For CdTe (wurtzite), the question is which share of Cd replaced by Al brings the maximum gap near the Fermi level to 0.682 eV within 0.001 eV. Calculations with PBEsol in VASP were used to find out. For this part of the report, the only settings that could be modelled were 0, 5.56, 12.5 and 25 %.

Starting at 25 % gives a value of 0.275 eV. The first run used the setting at one end of the available range, and the value it gave was too low. This meant that only the settings on one side of it were left to try, so the next run used 12.5 %, which gave 0.613 eV.

The value moved towards the target without reaching it, so 5.56 % was tried next and gives 0.682 eV. The result is within the tolerance of the target, so the search finished after three runs.